We search for the biaxial strain in the (001) plane that sets the strain normal to the plane of CuSn4 (Ccce) to 1.612 % within 0.300 %. Each run uses CHGNet 0.3.0 in the chgnet package. Calculations are available only at -2, -1, +1 and +2 %.

We begin with +2 %, which gives -2.494 %. The result to date is too low. The next step follows from the fact that a crystal that is stretched in a plane usually gets thinner across it. Setting +1 % gives -1.181 %. A linear estimate places the target near -1.1 %. The closest available setting is -1 %. The run gives 1.451 %. At -1 %, we obtain 1.451 %. This satisfies the target of 1.612 %.

The following table records each run in the sequence in which it was carried out.

| strain (%) | normal strain (%) |
|---|---|
| 2 | -2.494 |
| 1 | -1.181 |
| -1 | 1.451 |